### Finding the biaxial strain in the (001) plane that gives VCo3N (Pm-3m) a chosen density

At which biaxial strain in the (001) plane does the density of VCo3N (Pm-3m) come to 7.51 g/cm³? The tolerance is 0.01 g/cm³. To answer this, I ran PBE calculations in VASP. Runs are possible only at the following settings: 0, +0.5, +1 and +1.5 %.

A first run is made at +1.5 %. It gives 7.46 g/cm³. So far the result is too low. Since stretching a crystal usually lowers its density, the next setting should be +0.5 %. The run with +0.5 % gives 7.56 g/cm³. I drew a straight line through the last two results. It meets the target at about +1.00 %. The nearest setting is +1 %, which gives 7.51 g/cm³. The result matches 7.51 g/cm³ within the tolerance. So the search stops after three runs.